# Selecting among films that contain silicon by work function

We look among 11 films that contain silicon for one with a work function of 3.62 eV, to within 0.05 eV. Each candidate is calculated separately with PBEsol in GPAW. From earlier calculations, the mean nearest-neighbour distance of each candidate is already known:

```
candidate       crystal structure                     film  mean nearest-neighbour distance (Å)
ZrTiSi2(100)               Pmn2_1                    5.5 Å                                2.487
Ru2SiGe(100)               Pmn2_1                    8.9 Å                                2.397
TaW2Si2Ge(001)                  –  12 Å, Ta at the surface                                2.622
CoMoSi(110)          half-Heusler                    3.9 Å                                2.250
TiNbSi3Ge(100)                 C2                    4.2 Å                                2.558
CoSi2(111)               fluorite                   15.3 Å                                2.294
CsSi(001)                    Cmcm                    9.7 Å                                2.943
SrSi2(001)                 P4_132                    9.7 Å                                2.633
Pt2SiGe(100)               Pmn2_1                    5.4 Å                                2.411
TiNiSi2(001)                 Pmmn                   14.5 Å                                2.360
WSiGe(110)                   I4mm                   11.5 Å                                2.554
```

Among films that contain silicon, a larger mean nearest-neighbour distance has mostly gone with a smaller work function in earlier results, and this guides which candidate to try next.

We start with WSiGe(110). It gives 4.41 eV. Too high. We move to a crystal with a larger mean nearest-neighbour distance, namely TaW2Si2Ge(001) (2.622 Å), which gives 3.70 eV. A straight line through the last two results suggests a mean nearest-neighbour distance near 2.630 Å. SrSi2(001), at 2.633 Å, is the nearest remaining candidate and yields 3.60 eV. This crystal falls within the tolerance of the target, so the search ends with it.